For 14 crystals of space group P-3m1, a minimum direct gap of 3.3 eV is sought, within 0.1 eV. One candidate at a time is calculated, using PBE0@PBE in GPAW 26.7.0. A separate method, PBE+D3(BJ), was used earlier to relax the structures. The mean atomic mass is already known for each candidate. It is listed below.

| candidate | mean atomic mass (u) |
|---|---|
| ZrHfSe4 | 97.60 |
| MgB2I8 | 96.47 |
| ZrTe2O8 | 43.13 |
| WMoSe4 | 99.28 |
| ZrSnSe4 | 87.64 |
| Hf5Se2S8 | 87.12 |
| Sn2Se3S | 84.40 |
| GaInSe2 | 85.62 |
| Al2SeS | 41.25 |
| Sn5Se2S8 | 67.20 |
| Sn2SeS3 | 68.76 |
| WMoS4 | 68.01 |
| ZrHfS4 | 66.33 |
| MoTeSe | 100.84 |

For crystals of space group P-3m1, earlier results indicate that a higher mean atomic mass mostly goes with a smaller minimum direct gap. The candidates are chosen with this in mind.

The first choice is Sn2SeS3, with a result of 2.6 eV. The value is too low. The next candidate, ZrTe2O8, has a lower mean atomic mass (43.13 u). For it, 5.2 eV is obtained. A straight line through the last two results puts the target at a mean atomic mass of about 61.86 u. Of the crystals left, ZrHfS4 comes nearest, with 66.33 u. It gives 3.3 eV. The crystal sought has therefore been found.